## GaCd2AgS4 (I-42m) and its lattice parameter c: a scan of share of S replaced by Se

The aim is to find the share of S replaced by Se at which the lattice parameter c of GaCd2AgS4 (I-42m) reaches 11.447 Å, to within 0.030 Å. This is determined from calculations with r2SCAN in the unnamed code. Runs can be carried out at 0, 25, 50, 75 and 100 %, and nowhere in between.

The initial calculation, at 100 %, returns 11.608 Å. A value above the target from the first run, taken at an end of the range, leaves only one direction open. Next in that direction is 50 %, with a result of 11.324 Å.

The last two runs, joined by a straight line, reach the target at approximately 72 %. The next run is therefore at 75 %, which gives 11.458 Å. As this is within the tolerance around the target, the search ends.

For reference, the runs are summarised here in the sequence in which they were made.

```json
[
  {"share replaced (%)": 100, "c (Å)": 11.608},
  {"share replaced (%)": 50, "c (Å)": 11.324},
  {"share replaced (%)": 75, "c (Å)": 11.458}
]
```